The problem is to find the biaxial strain in the (100) plane at which the minimum direct gap of Sc2AlGaO6 (Cm) reaches 3.86 eV, within 0.02 eV. Calculations with PBEsol in VASP are used to answer it. The search is restricted to the settings at which runs can be performed, namely 0, +1.2, +2.4 and +3.6 %.

Starting at +2.4 %, we obtain 3.67 eV. The result lies below the target. To learn in which direction to move, we make a second run at 0 % and obtain 3.90 eV.

Since the target is bracketed by the runs at 0 % and +2.4 %, the next run is at +1.2 %, between the two. It gives 3.79 eV. Between the neighbouring settings 0 % and +1.2 % the result passes through the target value 3.86 eV, but neither setting brings it within the tolerance. The best available choice is 0 %, which gives 3.90 eV. A linear estimate between the two results places the target near +0.4 %.